### On finding a specified minimum direct gap among crystals of space group Fm-3m

This section searches 10 crystals of space group Fm-3m for a minimum direct gap of 3.130 eV within 0.100 eV, calculating one candidate at a time with HSE06@PBE in GPAW. All calculations use structures relaxed beforehand with PBEsol. The table below gives the known mean atomic mass of every candidate.

```
candidate	mean atomic mass (u)
CsLiTa2O6	60
Sr2HfSnO6	57
Ba2CaWO6	59
LiRePb2O6	70
Rb2TeBr6	86
Ba2SrSO6	49
Rb2LaAgCl6	63
Rb2SeBr6	81
Rb2PtH6	41
Cs3GaCl6	68
```

Within crystals of space group Fm-3m, those with a higher mean atomic mass have in earlier results mostly shown a smaller minimum direct gap. The next candidate is chosen with this in mind. Sr2HfSnO6 is calculated first and gives 5.854 eV. The value lies above the target. Choosing a higher mean atomic mass, the next candidate is Rb2TeBr6 at 86 u, giving 2.825 eV. By a linear estimate, the target corresponds to a mean atomic mass of about 83 u. The candidate nearest to this, Rb2SeBr6 at 81 u, yields 3.046 eV. This crystal is therefore the one sought, and the search ends.